The search covers 10 crystals that contain nitrogen, with the goal of a band gap of 0.99 eV within 0.20 eV. One candidate at a time is calculated with HSE06, run in VASP 6.6.1. The geometries of the crystals come from an earlier relaxation with PBEsol. The following table lists the candidates together with their known mean atomic mass.

```
candidate  structure  mean atomic mass (u)
GaInSbN         Pmm2                  80.1
Sc2MoN2O2      P-6m2                  35.1
Sc2AlGaN4     P4/mmm                  30.3
GaIn7N8         P3m1                  61.6
NaAlBrN          R3m                  36.0
Al2PN             Cm                  24.7
NaNO3           R-3c                  17.0
Ga3AlN4           Pm                  36.5
AlIn3N4           Pm                  53.4
Ga5InAs5N       P3m1                  71.0
```

Among crystals that contain nitrogen, a higher mean atomic mass has mostly gone together with a smaller band gap in earlier results, and the search uses this as a guide.

The search starts with GaInSbN. Its calculated band gap is 0.00 eV. The value is below the target. The next candidate therefore has a lower mean atomic mass: Ga5InAs5N, at 71.0 u, gives 0.00 eV. The result lies below the target, so the next choice is GaIn7N8, with a lower mean atomic mass of 61.6 u. This gives 0.85 eV. The result falls within the tolerance, so this crystal is the one sought, found after three runs.